I look among 9 crystals that contain oxygen for one with a density of 4.152 g/cm³, to within 0.100 g/cm³. Each candidate is calculated in turn with PET-OMat-S in UPET. Known mean atomic mass of each candidate:

| candidate | mean atomic mass (u) |
|---|---|
| Ba2CaWO6 (I4/m) | 59.5 |
| ZnNi2O4 (I4_1/a) | 35.3 |
| La2ScFeO6 (P4/mmm) | 47.5 |
| MoSO6 (P4/mbm) | 28.0 |
| Sc2O3 (P-4m2) | 27.6 |
| Sr2CdWO6 (I4/m) | 56.7 |
| Zr2N2O (I4/mmm) | 45.3 |
| Sr2MnO3 (C2/c) | 46.4 |
| HfSiO4 (P-4m2) | 45.1 |

For crystals that contain oxygen, earlier results suggest that the density is mostly higher where the mean atomic mass is higher. I pick candidates on that basis. I begin with Ba2CaWO6 and get 6.390 g/cm³. Too high. I switch to a lower mean atomic mass, choosing ZnNi2O4 at 35.3 u: 5.731 g/cm³. Above target, so I go to Sc2O3, with a lower mean atomic mass of 27.6 u, and get 3.505 g/cm³. A straight line through the last two results puts the target at a mean atomic mass of about 29.8 u. Of the candidates left, MoSO6 is nearest (28.0 u), and it gives 4.178 g/cm³. It matches 4.152 g/cm³ within the tolerance, so this is the crystal I wanted.